At which pressure does the lattice parameter b of ScTaO4 (Pc) reach 5.0585 Å, give or take 0.0007 Å? Calculations with PBEsol in VASP can answer that. Results can be obtained for 0, 3, 6 and 12 GPa and nothing in between.

The first run, at 6 GPa, gives 5.0660 Å.

The value so far is too high. Since pressure usually shortens the lattice parameters, the next setting to try is 12 GPa, which gives 5.0589 Å.

That is close enough, and the search ends.